### Mean nearest-neighbour distance of ZnCuH3 (cubic perovskite) as a function of pressure

The aim is to find the pressure at which ZnCuH3 (cubic perovskite) has a mean nearest-neighbour distance of 1.8770 Å to within 0.0050 Å. Each run is a PBE calculation in SIESTA 5.4.2. The accessible settings are limited to 0, 3, 6 and 12 GPa.

We start at 0 GPa and obtain 1.9073 Å. Because pressure usually brings the atoms closer together, a value that is too high points to 3 GPa as the next setting. That run gives 1.8862 Å. The last step helped but fell short. The run at 6 GPa, further along, gives 1.8628 Å. Neither 3 GPa nor 6 GPa gives a result within the tolerance, although the target of 1.8770 Å lies between them and no setting exists in between. The best is 3 GPa, with 1.8862 Å. A straight line through both results meets the target at roughly 4.2 GPa.